Finding a crystal of chosen maximum gap near the Fermi level among hafnium-doped crystals

One candidate at a time, the maximum gap near the Fermi level of 15 hafnium-doped crystals is calculated with PBEsol in VASP 6.6.1 until one comes to 3.943 eV within 0.100 eV.

The distance to the site's neighbours of each candidate, from earlier calculations, is listed below.

<table>
<tr><th>candidate</th><th>crystal structure</th><th>defect</th><th>mean distance to neighbours (Å)</th></tr>
<tr><td>Sc2TaNbO8</td><td>P2</td><td>Hf-doped, cell of 24 atoms</td><td>2.0756</td></tr>
<tr><td>TiO2</td><td>I4_1/amd</td><td>Hf-doped, −1% biaxial strain in the (001) plane, cell of 30 atoms</td><td>2.0362</td></tr>
<tr><td>LuYTa2O8</td><td>C2</td><td>Hf-doped, cell of 24 atoms</td><td>2.0053</td></tr>
<tr><td>Y3ScO6</td><td>R3</td><td>Hf-doped, cell of 30 atoms</td><td>2.1162</td></tr>
<tr><td>ZrSe2</td><td>Pca2_1</td><td>Hf-doped, cell of 24 atoms</td><td>2.7155</td></tr>
<tr><td>ScInN2</td><td>R-3m</td><td>Hf-doped, cell of 28 atoms</td><td>2.2117</td></tr>
<tr><td>PbTiO3</td><td>P4mm</td><td>Hf-doped, cell of 30 atoms</td><td>2.0337</td></tr>
<tr><td>InP</td><td>zinc blende</td><td>Hf-doped, cell of 32 atoms</td><td>2.5030</td></tr>
<tr><td>LiPb2BiO6</td><td>R3</td><td>Hf-doped, cell of 30 atoms</td><td>2.0855</td></tr>
<tr><td>YAlO3</td><td>R32</td><td>Hf-doped, cell of 40 atoms</td><td>2.1302</td></tr>
<tr><td>TiCdCl6</td><td>–</td><td>Hf-doped, sheet, cell of 32 atoms</td><td>2.4456</td></tr>
<tr><td>BaZrO3</td><td>cubic perovskite</td><td>Hf-doped, cell of 40 atoms</td><td>2.0810</td></tr>
<tr><td>Ga2InSb2As</td><td>I-4m2</td><td>Hf-doped, cell of 30 atoms</td><td>2.7539</td></tr>
<tr><td>TaNbO5</td><td>Pm</td><td>Hf-doped, cell of 28 atoms</td><td>2.0560</td></tr>
<tr><td>Li2TaNbO6</td><td>R-3</td><td>Hf-doped, cell of 40 atoms</td><td>2.0550</td></tr>
</table>

The choice is guided by earlier results for hafnium-doped crystals: where the distance to the site's neighbours is larger, the maximum gap near the Fermi level is mostly smaller. Candidate one is Hf-doped Sc2TaNbO8: 3.683 eV. As the value is below the target, Hf-doped PbTiO3 is chosen next for its smaller distance to the site's neighbours of 2.0337 Å. It yields 1.843 eV. The rule of thumb fails for Hf-doped PbTiO3, whose result lies further from the target. The distance to the site's neighbours is not the only factor. The search goes on. As the value is below the target, Hf-doped LuYTa2O8 is chosen next for its smaller distance to the site's neighbours of 2.0053 Å. It yields 3.941 eV. The search ends with this crystal, which meets the target after three runs.